# Search for the pressure that gives Cu2AgSb (F-43m) a target volume per atom

The search concerns Cu2AgSb (F-43m): which pressure gives a volume per atom of 16.285 Å³, within 0.050 Å³? It is carried out with PET-MAD-S 1.6 in UPET. Runs are restricted to the settings 0, 2, 4 and 6 GPa.

First, 0 GPa is tried, giving 16.639 Å³. The value so far is too high. Since pressure lowers the volume per atom, 4 GPa was run next. It gave 15.976 Å³.

A straight line through the last two runs reaches the target at about 2.1 GPa. The nearest available setting, 2 GPa, gives 16.287 Å³. This is close enough to the target. The search was completed in three runs.